Which of 11 crystals of space group P3m1 has a Debye temperature of 746.11 K, within 20.00 K? We calculate the Debye temperature one candidate at a time with PET-OMat-S in UPET 0.3.1.

The table below gives the known mean atomic mass of every candidate.

\begin{tabular}{lr}
\hline
candidate & mean atomic mass (u) \\
\hline
Zn3Cd5SeS7 & 66.35 \\
Zn3TeS2 & 64.64 \\
Al3CoNiIr & 65.13 \\
GaIn2AsN2 & 67.05 \\
Ga2Cu3Ag & 72.99 \\
GaAlN2 & 31.18 \\
VInSnC & 74.12 \\
Mg3Zn2CdSe6 & 65.83 \\
TiCrMoN3 & 39.64 \\
Zr3TiRe8 & 150.93 \\
TiNbVN3 & 38.96 \\
\hline
\end{tabular}

In earlier results for crystals of space group P3m1, candidates with a higher mean atomic mass were mostly those with a lower Debye temperature. This informs which one we try next.

1. The first candidate is Zn3Cd5SeS7, with a Debye temperature of 245.91 K.
2. Since the value falls short, we try GaAlN2, whose mean atomic mass is lower at 31.18 u. It gives 743.04 K.

The search ends here, since this crystal is the one that matches 746.11 K.